This section determines the share of As replaced by P required for Al4GaAs5 (I-4) to reach a density of 3.205 g/cm³ within 0.060 g/cm³. All runs were performed in SevenNet 0.13.0 at the SevenNet-l3i5+D3(BJ) level. The runs are restricted to the settings 0, 20, 60, 80 and 100 %.

At 0 %, the first calculation yielded 4.009 g/cm³. A value that was too high was obtained with the first run, which used an extreme setting. Settings on one side only are left to be tried. 60 % was run next and yielded 3.305 g/cm³.

This moved towards the target without reaching it. Continuing in the same direction, 80 % gave 3.027 g/cm³. No setting meets the target. The target of 3.205 g/cm³ lies between the results for the neighbouring settings 60 % and 80 %, but neither is within the tolerance. The closest result, 3.305 g/cm³, was obtained with 60 %. Linear interpolation between the two results reaches the target at about 67 %.

The sequence of runs is reproduced in the table that follows.

| share replaced (%) | density (g/cm³) |
|---|---|
| 0 | 4.009 |
| 60 | 3.305 |
| 80 | 3.027 |